# Search over biaxial strain in the (001) plane for a chosen in-plane stress of SrTi2PbO6 (P4/mmm)

The task is to find the biaxial strain in the (001) plane at which the in-plane stress of SrTi2PbO6 (P4/mmm) reaches -8.82 GPa, within 0.80 GPa. Each run is an r2SCAN+rVV10 calculation in VASP 6.6.1. Calculations can be performed at -2, -1, +1 and +2 % only.

The search starts at +1 %, where the result is 3.72 GPa. The current value is too high. Since more stretching needs more tensile stress, the next run uses -2 %, which gives -8.77 GPa. The result matches the target -8.82 GPa within the tolerance, so no further runs are needed.